## Adjustment of biaxial strain in the (0001) plane to reach a prescribed density for SiO2 (P3_221)

The biaxial strain in the (0001) plane at which the density of SiO2 (P3_221) reaches 2.69 g/cm³ within 0.01 g/cm³ is sought. It is determined by Vashishta calculations with LAMMPS. Only -2.4, -1.2, 0, +1.2 and +2.4 % are supported as settings for new runs.

A first run is made at 0 %, giving 2.64 g/cm³. It is known that stretching a crystal usually lowers its density. With the current value too low, -2.4 % was therefore chosen next, and 2.74 g/cm³ was obtained. From a straight line through the last two results, the target is expected at about -1.2 %. The run at -1.2 %, the nearest possible, gives 2.69 g/cm³. Since the target is reached within the tolerance, the search is complete.